### Picking a crystal with a set density from crystals that contain platinum

The question is which of 13 crystals that contain platinum has a density of 18.15 g/cm³, within 0.30 g/cm³. The density is calculated with PET-OMAD-S in UPET, one candidate at a time. Each candidate's mean atomic mass is already available and listed here.

```
candidate           mean atomic mass (u)
PtSn (NiAs type)                   156.9
Na2PtC2 (P-3m1)                     53.0
Pt3Ge (Cu3Au type)                 164.5
YInPt2P (P4/nmm)                   125.0
InPt2Sb (Pmn2_1)                   156.7
ZrPtGe2 (Pmn2_1)                   107.9
HgPtTeSe (P4/mmm)                  150.6
Cu3Pt2 (P-3m1)                     116.2
Cu5Pt (Cmmm)                        85.5
Pt2Ge3 (Pnma)                      121.6
Cu5Pt (P2/m)                        85.5
CuPt3 (Cu3Au type)                 162.2
Sr2Cd5Pt5 (Amm2)                   142.7
```

Going by earlier results for crystals that contain platinum, those with a higher mean atomic mass mostly have a higher density. This guides which one to try.

Starting with Cu3Pt2, the result is 13.04 g/cm³. The value falls short, so the choice falls on Pt3Ge, which has a higher mean atomic mass of 164.5 u. It gives 18.26 g/cm³. Pt3Ge meets the target with 18.26 g/cm³, after two runs.